For La2ScAlO6 (R-3), we seek the strain along [0001] under uniaxial stress at which the volume per atom equals 11.755 Å³ within 0.010 Å³, using PBEsol calculations in Quantum ESPRESSO 7.5. For reference, the available settings are -4.5, -3, -1.5 and 0 %, and no others.

A first run is made at 0 %. The result is 11.848 Å³.

A value that is too high calls for a change of setting, and stretching a crystal usually gives it more volume. The next choice is -1.5 %, with a result of 11.752 Å³. This lies within the tolerance, so the search ends after two runs.